# Finding the share of Mg replaced by Ca at which MgSe (rock salt) reaches a given lattice parameter a

At which share of Mg replaced by Ca does the lattice parameter a of MgSe (rock salt) come to 5.520 Å, within 0.020 Å? This is found out here by a series of calculations with SevenNet-0, carried out in SevenNet. Calculations can be run only at the following settings: 0, 25, 50, 75 and 100 %.

At 100 %, the first run gives 5.964 Å. A value that is too high was found at the first setting, which lies at the edge of the available range. All remaining candidates are on one side of it. 50 % is therefore chosen, and the result is 5.752 Å.

The last step went in the right direction but not far enough. The next run is therefore made further on, at 0 %, and gives 5.513 Å. This is within the tolerance, so the search is complete.